**Finding the biaxial strain in the (0001) plane that gives SnS2 (CdI2 type) a target effective hole mass**

I wanted to find the biaxial strain in the (0001) plane at which the effective hole mass of SnS2 (CdI2 type) reaches 0.551 mₑ, within 0.010 mₑ, using GLLB-SC calculations in GPAW. The crystal structures were relaxed beforehand with PBE+D3(BJ). I can only run calculations at the following settings: -0.8, 0, +0.8 and +1.6 %.

I began with a run at 0 %, which gave 0.767 mₑ. The value is above the target. To find the direction, I tried -0.8 %, which gave 1.018 mₑ. The linear estimate from the two latest runs is +0.69 %. Taking the nearest setting, +0.8 %, I obtained 0.556 mₑ. The result lies within the tolerance of the target, so no further runs are needed.

All of the runs above are summarized in the following table, in chronological order.

| strain (%) | hole mass (mₑ) |
|---|---|
| 0 | 0.767 |
| -0.8 | 1.018 |
| 0.8 | 0.556 |